We have 13 crystals that contain tin and want one with an elastic constant C13 of 36 GPa, give or take 2 GPa. Each candidate gets its own r2SCAN calculation in VASP.

Each candidate's volume per atom comes from earlier calculations and appears in the table below.

| candidate | volume per atom (Å³) |
|---|---|
| Ga2CdSnAs4 (I-42m) | 25.47 |
| SiSn (R-3m) | 27.08 |
| BaAlSn (P-6m2) | 32.51 |
| GeSn (P-3m1) | 29.01 |
| KSnSb (P6_3mc) | 36.86 |
| Sn2SeO3 (R-3m) | 17.11 |
| AuSn (NiAs type) | 22.86 |
| GeSnSe2 (P4/mmm) | 24.76 |
| NiAu2Sn (P4/mmm) | 16.78 |
| Si5GeSn2 (P-42m) | 23.76 |
| SnS2 (I-42d) | 28.88 |
| Be2SiSnAs4 (I-4) | 20.59 |
| Be2SiSnSb4 (I-4) | 26.45 |

The search draws on a trend in earlier results for crystals that contain tin. Those with a larger volume per atom mostly show a lower elastic constant C13.

First up is Ga2CdSnAs4, yielding 47 GPa. To bring the value down, we try SiSn, with a volume per atom of 27.08 Å³, which is larger. It returns 36 GPa. That matches the target of 36 GPa, and the search ends after two runs.